# Search among crystals of two elements for a set transverse speed of sound

The task is to find a transverse speed of sound of 1.675 km/s, within 0.040 km/s, among 10 crystals of two elements. Candidates are calculated one at a time using SevenNet-l3i5 in SevenNet. The mean atomic masses of the candidates, known in advance, are:

\begin{tabular}{lr}
\hline
candidate & mean atomic mass (u) \\
\hline
Mg2Pt (P6\_222) & 81.2 \\
TiH2 (I4/mmm) & 16.6 \\
Co5Pd (P4/mmm) & 66.8 \\
ScAg (CsCl type) & 76.4 \\
LaS (rock salt) & 85.5 \\
In2Pd (P4/mmm) & 112.0 \\
SiSn (Pmma) & 73.4 \\
NbV3 (P4/mmm) & 61.4 \\
FeCo (CsCl type) & 57.4 \\
ZrO2 (P2\_1/c) & 41.1 \\
\hline
\end{tabular}

Among crystals of two elements, a higher mean atomic mass has mostly gone with a lower transverse speed of sound in earlier results, and the search uses this as a guide. We begin with ScAg, which gives 1.757 km/s. This is too high, so the next candidate has a higher mean atomic mass: Mg2Pt, with 81.2 u. It gives 1.689 km/s. This is within the tolerance, so this crystal is the one sought.